Ge (diamond): the biaxial strain in the (001) plane required for a prescribed volume per atom

For Ge (diamond), we searched for the biaxial strain in the (001) plane yielding a volume per atom of 23.801 Å³ within 0.050 Å³, with each run calculated at the PBE level in CP2K. Runs can be carried out only at -1.5, -0.75, 0, +0.75 and +1.5 %, with no intermediate settings.

At 0 %, the initial run returns 24.004 Å³. It is known that stretching a crystal usually gives it more volume. As the value reached so far is too high, the search moves to the side this points to, where -1.5 % gives 23.542 Å³. According to a linear estimate from the last two runs, the target is reached at about -0.66 %. At -0.75 %, the closest available setting, we find 23.773 Å³. The value is within the tolerance, which ends the search.